The search covers 12 crystals of space group C2. The goal is a band gap of 4.8 eV, within 0.2 eV. One by one, candidates get an RPBE calculation in VASP. These calculations start from structures that were already relaxed with PBEsol.

The table below gives the mean atomic mass of each candidate, which is known in advance.

| candidate | mean atomic mass (u) |
|---|---|
| ZrRuSi2Ge2 | 65.6 |
| W2MoSiGe5 | 95.0 |
| GaAu | 133.3 |
| YScHf2O7 | 54.8 |
| SnSiO4 | 35.1 |
| CsAlSiO4 | 36.0 |
| SiSnSe4 | 77.1 |
| ZrSiO4 | 30.6 |
| LaScHf2O7 | 59.3 |
| ScHf2AlO7 | 49.2 |
| TiGe2O6 | 32.1 |
| SiSnS4 | 45.8 |

A rule of thumb guides the next pick. In earlier results for crystals of space group C2, those with a higher mean atomic mass mostly have a smaller band gap.

For GaAu, the first candidate, the band gap is 0.0 eV. To bring the value up, we need a lower mean atomic mass. LaScHf2O7 has 59.3 u and gives 4.4 eV. Fitting a straight line to the last two results gives a mean atomic mass of about 52.6 u. So YScHf2O7 is next, at 54.8 u. Its result is 4.8 eV. That is close enough to 4.8 eV. The search among the crystals ends here.